This section locates, by PBE+D3(BJ) calculations in GPAW, the pressure for which the volume per atom of P (Cmce) equals 17.336 Å³ within 0.060 Å³. Calculations are available only at 0, 0.5, 1 and 2 GPa.

We begin at 0 GPa, which gives 17.641 Å³.
It is known that pressure lowers the volume per atom. As the result was too high, the search moved to 0.5 GPa and obtained 17.326 Å³.
The result meets the target of 17.336 Å³ within the tolerance, ending the search after two runs.